Calculations with PET-OMat-S in UPET 0.3.1 are used to determine the pressure at which SiO2 (P3_221) has a volume per atom of 11.351 Å³, within 0.100 Å³. Because the runs were restricted to 0, 4, 8 and 12 GPa, intermediate settings are not considered here.

For the first run, at 0 GPa, the value obtained is 13.292 Å³. Given that pressure lowers the volume per atom, and that the present value is too high, the setting 4 GPa follows. Its result is 12.156 Å³. The last two runs, joined by a straight line, point to roughly 6.8 GPa. Since 8 GPa is the nearest setting available, it is calculated next and gives 11.364 Å³. In total three runs were needed, as this result falls within the tolerance.